A series of PBE calculations with VASP was used to identify the share of Al replaced by Ga at which the volume per atom of AlInO3 (R3c) comes to 11.550 Å³, within 0.050 Å³. Calculations are available only at the following settings: 0, 25, 50, 75 and 100 %.

The first setting, 50 %, gives a value of 11.038 Å³. As the result lies below the target and a single run does not indicate which way to proceed, we tried 0 %, which gives 10.544 Å³. The previous change moved the value away from the target. A run on the opposite side, at 75 %, yields 11.281 Å³. Continuing in the same direction, the calculation at 100 % gives 11.518 Å³. The result is within the tolerance, so no further runs were required.